We ask which of 16 crystals of two elements has a mean nearest-neighbour distance of 2.6575 Å, within 0.0400 Å. The mean nearest-neighbour distance is calculated with r2SCAN-L in VASP, one candidate at a time.

The following table gives the mean atomic mass, already available for all candidates.

| candidate | structure | mean atomic mass (u) |
|---|---|---|
| InTe | rock salt | 121.2 |
| Cu3As | ReO3 type | 66.4 |
| CaO | rock salt | 28.0 |
| NbAs | I4_1md | 83.9 |
| GeO2 | P4_12_12 | 34.9 |
| Ga7In | I4/mmm | 75.4 |
| InAg2 | Cmcm | 110.2 |
| Cd2Cu | antifluorite | 96.1 |
| In2Au | P4/mmm | 142.2 |
| VSi2 | Cmcm | 35.7 |
| TiCu3 | Fm-3m | 59.6 |
| In2Ir | P4/mmm | 140.6 |
| Al2Cu | I4/mcm | 39.2 |
| Re3Sn | Pm-3n | 169.3 |
| HfB2 | P6/mmm | 66.7 |
| AlP | P4_2/mnm | 29.0 |

Among crystals of two elements, a higher mean atomic mass has mostly gone together with a larger mean nearest-neighbour distance in earlier results, and the search makes use of this.

For InTe, the first candidate, the calculated mean nearest-neighbour distance is 3.1304 Å. This is too high, so a crystal with a lower mean atomic mass is chosen next: TiCu3, with a mean atomic mass of 59.6 u. It gives 2.5566 Å. From a linear estimate based on the last two results, the target should lie at a mean atomic mass near 70.4 u. The nearest remaining candidate, HfB2 at 66.7 u, gives 2.0431 Å. Contrary to the expected tendency, HfB2 lies further from the target. The mean atomic mass alone does not decide the outcome, and we continue. Being below the target, this result leads us to InAg2, which has a higher mean atomic mass of 110.2 u. The calculation returns 2.9559 Å. Fitting a straight line to the last two results places the target at a mean atomic mass of about 96.0 u. Among those left, Cd2Cu with 96.1 u comes closest, and the calculation returns 2.7174 Å. A linear estimate from the last two results suggests a mean atomic mass near 92.6 u. The closest remaining candidate is NbAs, with 83.9 u, which yields 2.6333 Å. That crystal meets the target within the tolerance, so the search concludes here, having taken six runs.